What strain along [110] under uniaxial stress gives GaInAs2 (P-4m2) the volume per atom we want?

The question here is which strain along [110] under uniaxial stress brings the volume per atom of GaInAs2 (P-4m2) to 25.52 Å³, within 0.01 Å³. We answer it with PBEsol calculations in the unnamed plane-wave code. The possible settings are 0, +1, +2 and +3 %. Runs at other values are not an option.

The first run, at +3 %, gives 25.61 Å³. With the current value too high, we can use a simple physical fact. Stretching a crystal usually gives it more volume. Following this, the search moves to +1 % and obtains 25.43 Å³. Drawing a straight line through the last two results puts the target near +2.0 %. We take +2 %, the closest setting on offer, and get 25.52 Å³. This meets the target of 25.52 Å³ within the tolerance, so no further runs are needed. In all, the search took three runs.